This section describes how I searched for the biaxial strain in the (0001) plane at which the volume per atom of CdSe (wurtzite) equals 27.498 Å³ within 0.030 Å³, with calculations at the Stillinger-Weber level in LAMMPS. Only -1.5, -1, -0.5 and 0 % can be used as settings.

At 0 %, the first calculation yields 27.681 Å³.

I found the value to be too high. As stretching a crystal usually gives it more volume, the next setting to try was -1 %, and it gave 27.287 Å³.

A linear estimate from the last two points gives about -0.46 %, so I chose the nearest available setting, -0.5 %. This yields 27.485 Å³.

The value is within the tolerance, so the search was complete after three runs.